For La2ScInO6 (P2_1/c), the pressure is sought at which the minimum direct gap comes to 3.928 eV, with a tolerance of 0.020 eV. Each run is a PBEsol calculation in the unnamed code. Calculations are available only at 0, 3, 6 and 9 GPa.

Beginning at 0 GPa, the calculation returns 3.690 eV. A value that is too low at the extreme setting of the range leaves only one direction open. The search continued with 3 GPa and obtained 3.816 eV. A straight line through the previous two results crosses the target at about 5.7 GPa. Taking the nearest available setting, 6 GPa, yields 3.931 eV. This lies within the tolerance, and the search ends after three runs.